### Selecting from films that contain titanium by work function

Our task is to find, among 9 films that contain titanium, a crystal whose work function is 4.142 eV, within 0.040 eV. Each candidate is calculated in turn with PBEsol, using GPAW. Earlier calculations give the following values of mean nearest-neighbour distance for the candidates.

| candidate | crystal structure | film | mean nearest-neighbour distance (Å) |
|---|---|---|---|
| TiCrSe2(11-20) | P-3m1 | 7.1 Å | 2.4828 |
| TiSi2(010) | Fddd | 8.2 Å | 2.4964 |
| Ti3VSi2(100) | – | 10 Å, V at the surface | 2.3615 |
| TiTaSi2(11-20) | P-6m2 | 4.4 Å | 2.5537 |
| TiTaC(11-20) | R3m | 6.2 Å | 2.0768 |
| TiAl2(010) | Cmmm | 18.1 Å | 2.7119 |
| TiWTe8(100) | P422 | 12.9 Å | 2.8179 |
| Ti2N(001) | rutile | 4.5 Å | 1.9550 |
| TiNb4AlC2(11-20) | P-6m2 | 6.1 Å | 2.2545 |

We let earlier results for films that contain titanium guide the choice. In those, a larger mean nearest-neighbour distance mostly came with a larger work function. We begin with TiSi2(010), for which the calculation gives 4.566 eV. Too high, then, and so the next candidate should have a smaller mean nearest-neighbour distance. We take TiNb4AlC2(11-20) (2.2545 Å) and find 3.530 eV. A straight line through the last two results puts the target at a mean nearest-neighbour distance of about 2.3974 Å. Among the crystals left, Ti3VSi2(100) comes nearest, with 2.3615 Å, and it gives 3.953 eV. The last two results, joined by a straight line, reach the target at a mean nearest-neighbour distance of roughly 2.4093 Å. TiCrSe2(11-20), with 2.4828 Å, is the nearest candidate left, and its result is 4.213 eV. With four runs completed, the search has found nothing, and it is worth seeing why it stops. The rule guiding the search, applied to the results so far, calls for a mean nearest-neighbour distance between 2.3615 Å and 2.4828 Å when aiming at 4.142 eV. No untried candidate falls between those values. The closest we came was 4.213 eV, for TiCrSe2(11-20).